The task is to find, among 14 crystals that contain indium, one with a band gap of 2.5 eV within 0.1 eV. Candidates are calculated one after another using HSE06@PBE in GPAW. Each crystal structure was first relaxed with PBEsol, and the calculations were then performed on the relaxed structures.

The following table gives the known mean atomic mass for each candidate.

```
candidate      structure  mean atomic mass (u)
In6AsPO8             P23                    58
MgIn2S4           spinel                    55
InAlN2             I-42d                    42
GaInO3            I4/mcm                    47
Al4GaInAs6          C222                    62
Mg3In2GeO8            Cm                    36
Y3InN4              Pmmm                    55
YGaIn4N6           P-3m1                    58
AlGaInAs3             Pc                    73
AlGa3In4As4P4         P1                    70
AlGaIn2P4          P-42m                    56
Ga3InN4               Cm                    48
InAgS2             I-42d                    72
AlGaIn2Sb4          Pmm2                   102
```

Among crystals that contain indium, a higher mean atomic mass has mostly gone with a smaller band gap in earlier results. This helps us decide which candidate to try.

Our first candidate, Mg3In2GeO8, gives 3.5 eV.

This is too high, so the next candidate should have a higher mean atomic mass: In6AsPO8, with 58 u. It gives 0.5 eV.

A straight line through the last two results puts the target at a mean atomic mass of about 43 u. Of the remaining candidates, InAlN2 comes nearest (42 u), and it gives 2.5 eV.

This is the crystal we were looking for, so the search stops here.